The task is to find the biaxial strain in the (100) plane at which Sn4PbTe5 (I4/mmm) has a volume per atom of 34.32 Å³, to within 0.07 Å³. Calculations with r2SCAN, run in VASP, are used for this. Runs can be carried out at 0, +1, +2 and +3 %, and at no other setting.

We begin at 0 %, which yields 32.90 Å³. The current value is too low, and stretching a crystal usually gives it more volume. Accordingly, +2 % is chosen next. It gives 33.82 Å³. A straight line through the last two points puts the target near +3.1 %. We run at +3 %, the nearest available setting, and obtain 34.28 Å³. The target is reached within the tolerance after three runs, and the search ends here.